To find a crystal among 12 crystals that contain sulfur with a minimum direct gap of 3.203 eV to within 0.060 eV, sequential G0W0@PBEsol calculations were carried out in VASP. Structural relaxation had been performed beforehand with PBE+D3(BJ).

The previously known mean atomic mass of the candidates is tabulated below.

```
candidate         mean atomic mass (u)
MoS2 (P6_3/mmc)                  53.36
In4Se3S (P3m1)                   91.03
HfSO (P-4m2)                     75.52
ScGaS3 (P3m1)                    42.17
ZrHf2S6 (P-3m1)                  71.17
InS (P-6m2)                      73.44
Ga2SeS (P6_3mc)                  62.62
SnSeS (P-3m1)                    76.58
Ga2SeS (P-3m1)                   62.62
SnS2 (CdI2 type)                 60.94
SiS2 (P4_2/nmc)                  30.74
ZrSO (P-4m2)                     46.43
```

The selection relied on a trend observed earlier for crystals that contain sulfur: where the mean atomic mass was higher, the minimum direct gap was mostly smaller. The calculation for ZrSO, the first candidate, yielded 2.417 eV. Since the value fell short of the target, the next candidate was chosen with a lower mean atomic mass. The calculation for SiS2 (30.74 u) yielded 3.173 eV. The search among crystals ended here, as this candidate matched the target within the tolerance.